Among 9 crystals that contain zinc, which one has a mean nearest-neighbour distance of 2.3188 Å, within 0.0300 Å? Calculations with LDA in VASP 6.6.1 check one candidate at a time.

Each candidate's mean atomic mass is known in advance. It is given below.

```
candidate             mean atomic mass (u)
Zn4Si3GeP8 (P-4)                        42
ZnCu (CsCl type)                        64
MgZnSe2 (P3m1)                          62
Zn5Se2S3 (R3m)                          58
ZnAg (R-3m)                             87
Cs2Zn2B2As3PO16 (P1)                    36
Zn5Cu3O8 (Amm2)                         40
Li6Zn2Pt6GeSn (Fmm2)                    96
Zn3CdTe2SeS (P3m1)                      84
```

Earlier results for crystals that contain zinc show that a higher mean atomic mass mostly goes with a larger mean nearest-neighbour distance. We use this to choose. ZnAg is calculated first. Its mean nearest-neighbour distance is 2.7111 Å. Above the target. The next candidate, MgZnSe2, has a lower mean atomic mass of 62 u. It gives 2.4488 Å. Too high. Next is Zn5Se2S3, whose mean atomic mass is lower (58 u). The result is 2.3272 Å. This is the crystal we were looking for.